# Matching a set mean nearest-neighbour distance within crystals that contain tin

The task is to find, among 14 crystals that contain tin, the one with a mean nearest-neighbour distance of 2.6446 Å within 0.0500 Å. Calculations with PBE in GPAW 26.7.0 treat the candidates one by one.

Each candidate comes with a known mean atomic mass, given below.

| candidate | mean atomic mass (u) |
|---|---|
| NbSnPbC (P3m1) | 108 |
| Si2Sn (P-3m1) | 58 |
| ZrSn2 (Fddd) | 110 |
| LaNi3Sn2 (P6/mmm) | 92 |
| Hf2SiSnO8 (P-1) | 53 |
| Cs2SnPbBr6 (P4/mmm) | 107 |
| Zn3Ag3Sn2 (Pmm2) | 95 |
| Sc2ZnSn (P4/mmm) | 69 |
| CuSnAs2 (I-42d) | 83 |
| Hf2GeSnO8 (Immm) | 56 |
| Zr3Sn3N8 (R-3m) | 53 |
| CdSnBiP (R3m) | 118 |
| NiCuAgSn (Pmn2_1) | 87 |
| HgSnPb4Te6 (P-3m1) | 159 |

Among crystals that contain tin, a higher mean atomic mass mostly goes with a larger mean nearest-neighbour distance, according to earlier results. The search uses this to choose candidates.

Hf2SiSnO8 comes first and gives 1.9087 Å.

The result falls short of the target. The search moves to a higher mean atomic mass and takes Cs2SnPbBr6 (107 u), which gives 3.2072 Å.

The last two results, joined by a straight line, point to a mean atomic mass of about 84 u. CuSnAs2 (83 u) lies nearest and gives 2.4604 Å.

By a linear estimate, the target corresponds to a mean atomic mass of about 89 u. Of the candidates left, NiCuAgSn with 87 u comes closest and returns 2.6806 Å.

This matches the target of 2.6446 Å, and the search ends after four runs.